### Control of the in-plane stress of CdGeP2 (R3m) by biaxial strain in the (0001) plane

Using VASP with PBEsol, we search for the biaxial strain in the (0001) plane that brings the in-plane stress of CdGeP2 (R3m) to 3.38 GPa within 0.40 GPa. The accessible settings are restricted to -3, -1.5, +1.5 and +3 %.

At -1.5 %, the result is -1.79 GPa. Because more stretching needs more tensile stress, a value that is too low points to +1.5 %. It gives 1.75 GPa. Linear estimation puts the target at about +2.9 %. The nearest setting available is +3 %, giving 3.44 GPa. With this result within tolerance, the search for 3.38 GPa ends.